Searching among crystals of space group C222 for a given formation energy

One of 12 crystals of space group C222 is wanted whose formation energy is −0.5286 eV/atom within 0.1000 eV/atom. The formation energy comes from PBEsol runs in SIESTA, one crystal per run. For every candidate, the volume per atom is already available from previous calculations and is listed below.

| candidate | volume per atom (Å³) |
|---|---|
| In8NiAu | 23.19 |
| In8CdPd | 24.78 |
| In8CdPt | 24.83 |
| YNb2V4Sn6 | 19.21 |
| La2Mg7Cd | 26.34 |
| HfSi2O6 | 16.91 |
| Zr2TiSnO8 | 13.61 |
| In3SbP2 | 28.71 |
| ZrHfV2O8 | 12.32 |
| AuSn8Sb | 27.30 |
| TiTaSi3Ge | 14.50 |
| Ba2Si3Ge | 25.59 |

Guide for the choice: in earlier results for crystals of space group C222, the formation energy was mostly higher where the volume per atom was larger.

1. Starting with In8NiAu, the formation energy comes out at −0.0579 eV/atom.
2. Since that is too high, YNb2V4Sn6, with a smaller volume per atom of 19.21 Å³, is next. Result: −0.2814 eV/atom.
3. A straight line through the last two results puts the target at a volume per atom of about 14.81 Å³. Nearest among the rest is TiTaSi3Ge (14.50 Å³), which gives −0.5641 eV/atom.

That is the crystal sought. Search complete after three runs.